We search 14 crystals of two elements for a band gap of 1.307 eV, allowing 0.300 eV either way. One candidate at a time, the band gap is calculated with HSE06+D3(BJ) in the unnamed code. Before these calculations, all structures were relaxed with PBEsol.

The following table gives the known mean atomic mass for every candidate.

| candidate | structure | mean atomic mass (u) |
|---|---|---|
| AlN | P6_3/mmc | 20.49 |
| Al2O3 | R-3 | 20.39 |
| SiO2 | P6_422 | 20.03 |
| InS | Pnnm | 73.44 |
| AlN | NiAs type | 20.49 |
| Al2O3 | R3m | 20.39 |
| TiBr2 | fluorite | 69.22 |
| InN | wurtzite | 64.41 |
| Gd2O3 | P-3m1 | 72.50 |
| Ag2O | Pn-3m | 77.25 |
| K2S3 | Cmc2_1 | 34.88 |
| InSe | Pnnm | 96.90 |
| Nb2O5 | C2/c | 37.97 |
| TiF2 | fluorite | 28.62 |

When choosing among crystals of two elements, it helps that a higher mean atomic mass has mostly gone with a smaller band gap in earlier results for such crystals. We let this guide the search. The search opens with InSe, whose calculated band gap is 0.902 eV. That is too low, so next we take a crystal with a lower mean atomic mass: Ag2O, whose mean atomic mass is 77.25 u. It gives 1.202 eV. This is the crystal we were looking for.